## The density of VMo3P4 (Pmm2) as a function of strain along [001] under uniaxial stress, with a search for a target value

Using PBE in VASP, I searched for the strain along [001] under uniaxial stress that gives VMo3P4 (Pmm2) a density of 6.702 g/cm³, within 0.005 g/cm³. Runs were possible only at 0, +1, +2 and +3 %, so the answer is limited to these settings.

The first run, at 0 %, gives 6.736 g/cm³. The value so far is too high. Since stretching a crystal usually lowers its density, I moved to +1 %, which gave 6.701 g/cm³. This is within the tolerance, so I stopped after two runs.